Target: an effective hole mass of 0.905 mₑ, within 0.030 mₑ. Candidates: 8 crystals of three elements. Method: PBEsol in Quantum ESPRESSO, one candidate per run. The crystal structures were relaxed beforehand with LDA. From earlier calculations, the candidates have the following minimum direct gaps:

| candidate | minimum direct gap (eV) |
|---|---|
| Mg3ZnS4 (P3m1) | 2.73 |
| Mg3ZnSe4 (P3m1) | 1.96 |
| Mg3ZnO4 (P3m1) | 2.15 |
| ScIn5N6 (P31m) | 0.72 |
| Al2SbAs (R3m) | 0.56 |
| LiBS2 (P3m1) | 1.33 |
| AlInO3 (R3c) | 2.63 |
| Si2GeN4 (P2_1/m) | 3.94 |

For crystals of three elements, earlier results show minimum direct gap and effective hole mass mostly rising together. A larger minimum direct gap therefore points to a larger effective hole mass.

For Mg3ZnO4, the first candidate, the effective hole mass comes out as 1.002 mₑ. This is too high, so the next candidate has a smaller minimum direct gap: LiBS2, at 1.33 eV. It gives 0.890 mₑ. This crystal fits the target, and no further candidates are needed.